Which strain along [001] under uniaxial stress brings the uniaxial stress of GeSnSb4Te8 (Cm) to -0.7 GPa, give or take 0.1 GPa? The answer comes from PBE calculations in VASP 6.6.1. At present, the runs are limited to -2, -1, +1 and +2 %.

The search opens with a run at -2 %, which gives -1.6 GPa.

So far the result is too low, and more stretching needs more tensile stress. This points to +1 % as the next setting. It gives 0.5 GPa.

By a linear estimate from the last two runs, the target lies at about -0.7 %. Running at -1 %, the nearest available setting, gives -0.7 GPa.

With the target of -0.7 GPa met within the tolerance, the search ends.